### Finding the share of Mg replaced by Cd that gives Mg3As2 (Pn-3m) a chosen mean nearest-neighbour distance

We seek the share of Mg replaced by Cd at which Mg3As2 (Pn-3m) has a mean nearest-neighbour distance of 2.782 Å, to within 0.006 Å, and we use rev-vdW-DF2 in CP2K to find it. The setting must come from the list 0, 50, 83.3 and 100 %, as these are the only values at which a run is possible.

The first run, at 0 %, gives 2.713 Å.
An extreme setting starts the search, and its result falls short of the target. This leaves candidates on one side only. Among them, 50 % comes next and gives 2.737 Å.
The previous step moves toward the target but stops short of it. A run further on, at 83.3 %, returns 2.769 Å.
A linear estimate from the last two runs places the target near 97 %. We run at 100 %, the closest available setting, and obtain 2.798 Å.
The settings 83.3 % and 100 % are neighbours, and the target 2.782 Å lies between their results, yet neither result falls within the tolerance. The closer of the two is 83.3 %, with 2.769 Å. A straight line between the two results reaches the target at about 91 %.

The runs discussed so far are summarised in the following table, in chronological order.

| share replaced (%) | mean nearest-neighbour distance (Å) |
|---|---|
| 0 | 2.713 |
| 50 | 2.737 |
| 83.3 | 2.769 |
| 100 | 2.798 |